# Determination of the strain along [0001] under uniaxial stress at which LuYO3 (P3m1) attains a given volume per atom

At what strain along [0001] under uniaxial stress does the volume per atom of LuYO3 (P3m1) come to 12.77 Å³? A result within 0.01 Å³ is accepted, and each run is made with PBEsol in VASP. Only a limited set of settings is available for the calculations, namely 0, +0.8, +1.6 and +2.4 %.

A starting value of 12.71 Å³ is obtained at 0 %. It is known that stretching a crystal usually gives it more volume. With the current value too low, the setting is therefore moved to +0.8 %, and 12.76 Å³ is obtained. The result agrees with the target within the tolerance, so the search is stopped after two runs.